Runs with SevenNet-l3i5 in SevenNet 0.13.0 are made on 11 crystals of space group R3m that contain arsenic, one candidate at a time, to find one with an elastic constant C44 of 24 GPa to within 1 GPa.

Values of formation energy already calculated for the candidates:

```
candidate    formation energy (eV/atom)
In4SbAs2P                        -0.181
Ga4SbAs2P                        -0.284
AlGa2In2As5                      -0.311
Ga5SbAs3P                        -0.297
CoCuSi2As2                       -0.155
In5Sb4As                         -0.128
B4SbAs5                           0.051
Al4SbAs2P                        -0.417
Ga4Sb2AsP                        -0.217
MgSnAs2                          -0.277
Al4AsP3                          -0.608
```

Among crystals of space group R3m that contain arsenic, a higher formation energy has mostly gone with a lower elastic constant C44 in earlier results. The search uses this as a guide. A first run on CoCuSi2As2 returns an elastic constant C44 of 14 GPa. That is too low, so a crystal with a lower formation energy is next: Al4SbAs2P, whose formation energy is -0.417 eV/atom. It gives 26 GPa. A straight line through the last two results puts the target at a formation energy of about -0.373 eV/atom. Of those left, AlGa2In2As5 (-0.311 eV/atom) is nearest, and it gives 24 GPa. This crystal is the one sought, and the search ends.